### Screening crystals of space group I4_1/amd for a target effective hole mass

The task is to find, among 13 crystals of space group I4_1/amd, one whose effective hole mass is 2.44 mₑ, within 0.08 mₑ. I calculate candidates one by one with PBE in VASP.

Earlier calculations give the band gap for each candidate, listed below.

| candidate | band gap (eV) |
|---|---|
| BaLi4N2 | 0.72 |
| MgWO4 | 4.50 |
| NaBiS2 | 0.90 |
| BiVO4 | 2.65 |
| YInN2 | 1.11 |
| YGaN2 | 1.66 |
| NaReS4 | 0.44 |
| HfSiO4 | 5.32 |
| AgReS4 | 1.30 |
| ZnCr2O4 | 1.35 |
| TlReS4 | 0.81 |
| TiO2 | 2.10 |
| BiNO4 | 2.53 |

The choice follows a trend from earlier results for crystals of space group I4_1/amd: a larger band gap mostly comes with a larger effective hole mass.

BiVO4 goes first, at 0.89 mₑ.

That is too low, so I take a crystal with a larger band gap next: HfSiO4, whose band gap is 5.32 eV. It gives 2.38 mₑ.

It falls within the tolerance, so this crystal is the one, found after two runs.